Among 13 crystals of space group P3m1 that contain phosphorus, the one with a formation energy of -0.31 eV/atom, within 0.02 eV/atom, is sought. The formation energy is calculated for one candidate at a time with LDA in CP2K 2026.2.

The candidates are listed below together with their mean atomic masses, which are known in advance.

```
candidate   mean atomic mass (u)
Al5InPN5                   29.23
Ga2InP3                    57.86
AlGa2SbP2                  58.36
Bi2PCl                    121.10
Al2Ga3InP6                 46.98
AlInP2                     50.94
ZnSnAsP                    72.50
AlGa2As2P                  57.87
Al3AsP2                    36.30
InB5P3N3                   25.32
B3SbAsP                    43.35
Ga3BiSbP                   95.15
Al6As3P2N                  38.55
```

Candidates were chosen with reference to earlier results for crystals of space group P3m1 that contain phosphorus, which show that a higher mean atomic mass mostly goes with a higher formation energy.

A first calculation is performed for Al3AsP2 and yields a formation energy of -0.58 eV/atom.

With the result below the target, AlGa2As2P is selected next for its higher mean atomic mass of 57.87 u. This yields -0.42 eV/atom.

A linear estimate from the two most recent results points to a mean atomic mass of about 72.70 u. The nearest remaining candidate is ZnSnAsP, with 72.50 u, for which -0.13 eV/atom is obtained.

Based on a straight line through the last two values, the target lies at a mean atomic mass of approximately 63.42 u. The closest candidate not yet calculated is AlGa2SbP2, at 58.36 u, and its result is -0.32 eV/atom.

As this value lies within the tolerance of the target, the search among the crystals was concluded with this candidate.